### Worked exercise: searching crystals of space group R-3m for a given Debye temperature

Which of 8 crystals of space group R-3m has a Debye temperature of 195.55 K, within 9.00 K? The Debye temperature is calculated with MACE-MPA-0 in MACE, one candidate at a time. Before the search, we gather the volume per atom of each candidate from earlier calculations into a table.

```
candidate  volume per atom (Å³)
CdPbSe2                  26.654
FeNi2Pt2                 13.410
NaLi6BiO6                11.067
NiCu5O8                  10.236
MnNiS2                   14.850
NiCu2Pt                  12.899
MgZr4O8                  14.074
KGaO2                    12.548
```

For crystals of space group R-3m, earlier results suggest that the Debye temperature tends to be lower when the volume per atom is larger. We let this guide the search.

For the first candidate, MgZr4O8, we obtain a Debye temperature of 414.48 K.

The result is above the target. The next candidate should have a larger volume per atom, so we take CdPbSe2 (26.654 Å³) and obtain 180.88 K.

Since the value is too low, we look for a smaller volume per atom. MnNiS2, at 14.850 Å³, gives 378.50 K.

Let us take stock. The rule behind the search, applied to the results we have, says the wanted crystal should have a volume per atom from 14.850 Å³ to 26.654 Å³. Checking the untried candidates shows that none has a value there. The search therefore finishes without a match, and the closest result is still CdPbSe2's, at 180.88 K.